**The biaxial strain in the (0001) plane at which GaInO3 (R-3) reaches a given band gap**

At what biaxial strain in the (0001) plane does the band gap of GaInO3 (R-3) come to 1.495 eV, within 0.030 eV? This is answered by calculations with PBEsol, carried out in VASP 6.6.1. The settings covered by the runs are -2.4, -1.2, 0, +1.2 and +2.4 %. No other settings can be checked with this data.

At 0 %, the first calculation gives 1.665 eV.
Since the value is too high and the direction is not yet known, a second run is made at +2.4 %. The result is 1.336 eV.
A straight line through the last two runs reaches the target at about +1.2 %. The nearest available setting is +1.2 %, which gives 1.516 eV.
The result is within the tolerance, so the search stops here.